**A worked example: screening crystals that contain tantalum by elastic constant C44**

We have 10 crystals that contain tantalum, and we want to find one with an elastic constant C44 of 121 GPa, within 6 GPa. The elastic constant C44 is calculated with PET-OMAD-S in UPET, one candidate at a time. The following table gives one value per candidate: its formation energy, as found in earlier calculations.

| candidate | formation energy (eV/atom) |
|---|---|
| ZrTa4WC6 (P3m1) | -0.61 |
| TaAlSiC (R3m) | -0.23 |
| Zr2TaC2N (P3m1) | -1.18 |
| Ti3Ta2Nb2N7 (R3m) | -1.50 |
| Ta2NbRu3 (P4/mmm) | -0.27 |
| TiTaAlW (F-43m) | -0.09 |
| TaB2 (P6/mmm) | -0.72 |
| Ta2ZnMo (Heusler) | 0.05 |
| ZrTaN2 (P-6m2) | -1.65 |
| Ta8W (I4/mmm) | -0.01 |

Earlier calculations on crystals that contain tantalum show a trend that guides our choice: crystals of this kind with a higher formation energy mostly have a lower elastic constant C44.

1. To begin, we calculate Ta8W and obtain an elastic constant C44 of 33 GPa.
2. Too low. So the next pick has a lower formation energy. TaB2, with -0.72 eV/atom, gives 222 GPa.
3. If we draw a straight line through the last two results, it reaches the target at a formation energy of roughly -0.34 eV/atom. The closest remaining candidate is Ta2NbRu3 (-0.27 eV/atom), which gives 68 GPa.
4. Too low, so next comes ZrTa4WC6 with a lower formation energy of -0.61 eV/atom, giving 207 GPa.

Here the search stops without a result. If we follow the rule that guided it and look at the values gathered so far, the formation energy we are after should be between -0.61 eV/atom and -0.27 eV/atom. No untried candidate sits inside those bounds. Of all the crystals we computed in four runs, Ta2NbRu3 came closest, with a value of 68 GPa.